Tuning the density of Ti2Ag (I4/mmm) by biaxial strain in the (001) plane

The goal is a density of 6.743 g/cm³ for Ti2Ag (I4/mmm), within 0.005 g/cm³. The setting varied is the biaxial strain in the (001) plane. Calculations use PBEsol in VASP 6.6.1. Runs are possible only at the following settings: -1, 0, +1 and +2 %.

The starting setting is 0 %. The calculated value there is 6.810 g/cm³. The value so far is too high. Since stretching a crystal usually lowers its density, the next setting is taken from the side this points to. That setting is +1 %. It gives 6.773 g/cm³. A linear estimate from the last two runs puts the target near +1.8 %. The closest setting that can be used is +2 %. It gives 6.744 g/cm³. The result matches the target of 6.743 g/cm³ within the tolerance. No further runs are needed.